**Target density within crystals that contain nickel**

Among 9 crystals that contain nickel, the search looks for a density of 4.034 g/cm³, within 0.300 g/cm³. Each candidate is calculated in turn with PBEsol in VASP 6.6.1. Known mean atomic masses of the candidates:

| candidate | structure | mean atomic mass (u) |
|---|---|---|
| NiCu2Pt | C2/m | 95.2 |
| Fe3NiPtIr | P4mm | 102.3 |
| Fe3Ni5Pt4 | Pmmm | 103.4 |
| AlNiCu2 | F-43m | 53.2 |
| Rb2NiO2 | I4/mmm | 52.3 |
| ZnNi2O4 | Imma | 35.3 |
| CoNiSe3 | R-3 | 70.9 |
| VNiPt | P4/nmm | 101.6 |
| Ni3Ag3Bi2 | Pm | 114.7 |

Earlier results show a pattern for crystals that contain nickel. Those with a higher mean atomic mass mostly also have a higher density, which guides the next pick.

1. The first candidate is CoNiSe3. Its density comes out at 7.196 g/cm³.
2. Too high. Next comes Rb2NiO2, with a lower mean atomic mass of 52.3 u, giving 3.932 g/cm³.

That matches the target of 4.034 g/cm³, so this is the crystal sought. The search ends after two runs.